At which biaxial strain in its plane does the mean nearest-neighbour distance of WMoS4 (single layer) come to 2.420 Å, within a tolerance of 0.001 Å? This is established through calculations with PBEsol using GPAW. The set of permitted settings comprises 0, +1, +2 and +4 % and nothing beyond these.

The starting point is 0 %, which gives 2.394 Å.

The result so far is too low. The relation that stretching a crystal usually moves its atoms apart determines the side on which the search continues, and the calculation at +1 % yields 2.400 Å.

Drawing a straight line through the two most recent runs gives an estimate of about +4.3 %. Of the available settings, +4 % lies nearest, and the run there gives 2.420 Å.

The value falls within the accepted tolerance, which brings the search to an end after three runs.